This entry determines the share of Se replaced by Te at which the lattice parameter a of TiSe5 (Cmcm) reaches 3.580 Å, within 0.002 Å, using r2SCAN+D3(BJ) calculations in VASP. The data cover the settings 0, 3.33, 5 and 10 % and no others.

A first calculation at 0 % returns 3.562 Å.
Too low a value at the very first setting, which lies at one end of the range, leaves settings on one side only. Of these, 3.33 % is tried next and gives 3.573 Å.
The last two runs, joined by a straight line, point to roughly 5.4 %. 5 % is the closest setting available and yields 3.581 Å.
Here the result is close enough to 3.580 Å to fall within the tolerance, which ends the search.